At which biaxial strain in the (110) plane does the volume per atom of Zn4SiSnO8 (I-4) reach 12.325 Å³, within 0.008 Å³? We answer this with rigid-ion Morse calculations in LAMMPS 22 Jul 2025. The settings available for the runs are -1.5, -1, -0.5 and 0 %, and no others.

First setting: 0 %. Result: 12.377 Å³.
Our value is too high, and stretching a crystal usually gives it more volume. The search therefore moves to −0.5 %, where we get 12.321 Å³.
This is within the tolerance, so the search ends here.
For exactly 12.325 Å³, interpolation between the runs suggests a setting of about −0.464 %.